Our search covers 9 crystals that contain ruthenium. The target is a degree of spin polarisation near the Fermi level of 44.96 % with a tolerance of 3.00 %. Each step is one calculation with r2SCAN in VASP. The crystal structures were relaxed beforehand with PBEsol, a different method from the one used for these values. The table below gives the mean atomic mass of each candidate, which is known in advance.

```
candidate          mean atomic mass (u)
CoIr2Ru2 (R3m)                      129
Al3CoPtRu (P4mm)                     73
CaZrRu2O6 (R32)                      43
RuBiO3 (R3m)                         72
AlRuBi2O6 (Fm-3m)                    64
Co2Ru (C2/m)                         73
KLaRu2O6 (P4/mmm)                    48
LaRu2BiO6 (R32)                      65
YRu3Pb2 (P6/mmm)                    134
```

In earlier results for crystals that contain ruthenium, crystals with a higher mean atomic mass mostly show a lower degree of spin polarisation near the Fermi level. The choice of candidate follows this trend.

We begin with CoIr2Ru2. Its degree of spin polarisation near the Fermi level comes out as 13.79 %.

Too low. To bring the value up, we move to a lower mean atomic mass. The next candidate is Al3CoPtRu with 73 u, and it gives 4.72 %.

With Al3CoPtRu we moved away from the target, not toward it. The mean atomic mass is a guide, not a rule, so the search continues. We are below the target, so the next crystal should have a lower mean atomic mass. KLaRu2O6 fits, with 48 u, and gives 45.88 %.

This crystal meets the target of 44.96 %. The search took three runs.